The aim is to find, among 10 crystals that contain sulfur, one with a mean nearest-neighbour distance of 2.6233 Å to within 0.0200 Å. Each candidate is calculated in turn with TPSS in VASP. The known mean atomic mass of all candidates is listed in the following table.

| candidate | mean atomic mass (u) |
|---|---|
| Mg3HgSe2S2 (P3m1) | 61.9 |
| ZnCd3S4 (P-43m) | 66.4 |
| CeS (rock salt) | 86.1 |
| GeSnS2 (Cm) | 63.9 |
| Ga2In6Te7S (Amm2) | 109.6 |
| TeSO6 (R-3) | 32.0 |
| SnS (rock salt) | 75.4 |
| Cd2SeS (P4/mmm) | 84.0 |
| Ge2TeS (P4/mmm) | 76.2 |
| ZnS (wurtzite) | 48.7 |

In earlier results for crystals that contain sulfur, the mean atomic mass and the mean nearest-neighbour distance mostly rose together, with a higher mean atomic mass matching a larger mean nearest-neighbour distance. This informs which candidate comes next. The first candidate is ZnS, and its mean nearest-neighbour distance comes out as 2.3514 Å. This is too low, so the next candidate has a higher mean atomic mass: GeSnS2, with 63.9 u. It gives 2.6338 Å. GeSnS2 meets the target with 2.6338 Å, after two runs.